The runs below search 8 films with (100) faces for one with a maximum atomic spin moment of 1.2 μB, within 0.1 μB. Candidates are taken in turn, and each is calculated with optB86b-vdW in VASP 6.6.1. The crystal structures used here had already been relaxed with PBEsol before these calculations were run. Earlier calculations supply the density of states near the Fermi level of the candidates, and the table below gathers these values.

```
candidate,crystal structure,film,DOS within 0.2 eV of the Fermi level (states/eV per atom)
MgMnGe(100),P4/nmm,9.6 Å,0.7
MnCrAl2Ge2(100),–,"8 Å, Cr at the surface",0.6
TiVNiGe(100),Pmn2_1,8.4 Å,1.0
HfMnAl2Ge2(100),–,"8 Å, Hf at the surface",0.5
Co3B(100),Pnma,7.6 Å,1.0
MnAl2FeGe2(100),–,"8 Å, Fe at the surface",0.6
Co4Pd3(100),C2/m,15.6 Å,1.0
MnAlGe(100),P4/nmm,5.8 Å,0.8
```

Since earlier results for films with (100) faces show that those with a higher density of states near the Fermi level mostly have a smaller maximum atomic spin moment, the density of states near the Fermi level served as a guide in choosing the next candidate. The search begins with MgMnGe(100), and the calculation gives 2.7 μB. That result is too high, so the next candidate is a crystal with a higher density of states near the Fermi level: TiVNiGe(100), whose density of states near the Fermi level is 1.0 states/eV per atom. It gives 1.2 μB. This crystal is therefore the one the search was looking for, found after two runs.